We want to find, among 13 films with (110) faces, a crystal with a surface energy of 1.931 J/m², allowing 0.100 J/m² either way. The surface energy is calculated one candidate after another with LDA in VASP 6.6.1. The mean nearest-neighbour distance of every candidate is already known from earlier calculations, and the values are collected in the following table.

| candidate | crystal structure | film | mean nearest-neighbour distance (Å) |
|---|---|---|---|
| BaS(110) | rock salt | 8.9 Å | 2.995 |
| LaMgSi(110) | I4_1md | 4.6 Å | 2.697 |
| Fe3NiB2(110) | Fmm2 | 3.5 Å | 1.953 |
| ZnTe(110) | zinc blende | 8.5 Å | 2.560 |
| NbAs(110) | I4_1md | 8.5 Å | 2.542 |
| Al2CuRu(110) | P4/mmm | 10.7 Å | 2.519 |
| Si2N2O(110) | Cmc2_1 | 14.0 Å | 1.652 |
| TmZn(110) | CsCl type | 4.9 Å | 2.857 |
| SnSeS(110) | I4_1md | 10.6 Å | 2.560 |
| Fe2CoNiB2(110) | Fmm2 | 7.0 Å | 2.012 |
| Ru(110) | fcc | 13.2 Å | 2.577 |
| PbSe(110) | rock salt | 17.4 Å | 2.880 |
| Li(110) | fcc | 9.2 Å | 2.971 |

Earlier results for films with (110) faces show that mean nearest-neighbour distance and surface energy mostly move in opposite directions, so that a larger mean nearest-neighbour distance tends to go with a smaller value of surface energy. We use this to guide the choice among the candidates.

1. The first candidate is Si2N2O(110), and its surface energy comes out as 2.111 J/m².
2. Since the result is too high, we choose Fe3NiB2(110), whose mean nearest-neighbour distance of 1.953 Å is larger. The calculation gives 3.091 J/m².
3. With Fe3NiB2(110) the value moved the wrong way, which shows that the mean nearest-neighbour distance is not the only thing that matters. We carry on. Since the result is too high, we choose Al2CuRu(110), whose mean nearest-neighbour distance of 2.519 Å is larger. The calculation gives 1.920 J/m².

The result meets the condition, so this is the crystal sought, found after three runs.